At which biaxial strain in its plane does the effective hole mass of ScGeBiTe4 (single layer) come to 0.42 mₑ, to within 0.01 mₑ? We answer this question with LDA calculations in GPAW 26.7.0. The crystal structures used here had previously been relaxed with HSE06. Calculations are available only at the following settings: 0, +0.5, +1 and +1.5 %.

A first calculation at +0.5 % gives a value of 0.47 mₑ. This is too high. With a single run the direction is not yet known, so a second run is made at +1.5 %. It gives 0.56 mₑ. Drawing a straight line through the two most recent points, we expect the target at roughly -0.06 %. The closest setting we can use is 0 %. It gives 0.42 mₑ. The result is within the tolerance, so the target of 0.42 mₑ is met and no further runs are needed.